The question here is simple: which pressure gives Pt2Si (P6_3/mmc) a mean nearest-neighbour distance of 2.4949 Å, to within 0.0003 Å? We answer it step by step with PBEsol calculations in GPAW. We are limited to a fixed set of settings here, namely 0, 4, 8, 12 and 16 GPa, so no other values can be chosen.

A first run at 0 GPa returns 2.5058 Å. So far the value is too high. Since pressure usually brings the atoms closer together, the next setting to try is 4 GPa, which gives 2.4997 Å. Fitting a straight line to the last two runs puts the target at about 7.1 GPa. Running at the nearest available setting, 8 GPa, we obtain 2.4978 Å. The direction was right and the step too small, so we try 12 GPa next. It gives 2.4955 Å. We moved in the right direction, but not by enough. The next run is further on, at 16 GPa, and gives 2.4948 Å. This is near enough to 2.4949 Å, so we stop after five runs. For the record, interpolation between the runs puts exactly 2.4949 Å at about 15.43 GPa.